# Finding the share of Al replaced by B that gives AlAs (zinc blende) a prescribed Young's modulus

The question to be answered is at which share of Al replaced by B the Young's modulus of AlAs (zinc blende) reaches 156.3 GPa, within 10.0 GPa. It is answered by calculations with PBEsol in VASP. Only a limited set of settings is available for the calculations, namely 0, 25, 50, 75 and 100 %.

A first run is made at 75 %, and a value of 199.6 GPa is obtained. As the result lies too high and one run gives no direction, a second calculation is carried out at 50 %. It yields 152.1 GPa. The target of 156.3 GPa is thus met within the tolerance, and the search is complete after two runs. If the results are interpolated, exactly 156.3 GPa is expected at about 52.2 %.